Calculations with r2SCAN in VASP are used to find the biaxial strain in the (0001) plane at which the band gap of AlBPN (P3m1) equals 1.07 eV to within 0.03 eV. Within this work, runs are possible at -3, -2, -1 and 0 % and at no other settings.

With 0 % as the first setting, the result is 1.61 eV. A value that is too high at an end of the range leaves just one direction to go. So the search moves to -1 %. This run gives 1.45 eV.

The last two runs, joined by a straight line, place the target at about -3.4 %. At -3 %, the nearest setting to that, the result is 1.07 eV. With this value inside the tolerance, the search is complete after three runs.